This section searches 13 films that contain antimony for one with a surface energy of 0.276 J/m². A deviation of 0.020 J/m² is allowed. Each candidate is calculated separately with SevenNet-l3i5 in SevenNet 0.13.0.

For each candidate, the mean nearest-neighbour distance is already known from earlier work. The table shows these values.

| candidate | crystal structure | film | mean nearest-neighbour distance (Å) |
|---|---|---|---|
| GeSb2Te2Se2(10-11) | R-3m | 10.6 Å | 2.719 |
| In3Sb2As(11-20) | P3m1 | 4.5 Å | 2.757 |
| In2SbAs(100) | P-4m2 | 15.9 Å | 2.757 |
| NaFe2Sb2(100) | I4/mmm | 5.2 Å | 2.649 |
| Ga2In2SbAs3(010) | Cm | 8.4 Å | 2.556 |
| AlSb(110) | zinc blende | 4.4 Å | 2.645 |
| Al2Ga3Sb4P(100) | Imm2 | 4.2 Å | 2.549 |
| AlIn2SbAs2(100) | Imm2 | 4.4 Å | 2.609 |
| GaAlSb2(11-20) | R3m | 8.8 Å | 2.656 |
| InSb(110) | zinc blende | 18.4 Å | 2.863 |
| BaPtSb(11-20) | P-6m2 | 4.5 Å | 2.782 |
| FeSbAs(100) | Pmn2_1 | 4.6 Å | 2.375 |
| PdSb2(001) | Pa-3 | 12.9 Å | 2.705 |

The choice of candidate follows earlier results. For films that contain antimony, the surface energy mostly falls as the mean nearest-neighbour distance rises. The first candidate is FeSbAs(100). Its surface energy comes out as 0.876 J/m². Since the value is too high, the search moves to a larger mean nearest-neighbour distance. The next candidate is In3Sb2As(11-20), with 2.757 Å. It gives 0.275 J/m². This crystal meets the target. No further candidates need to be checked.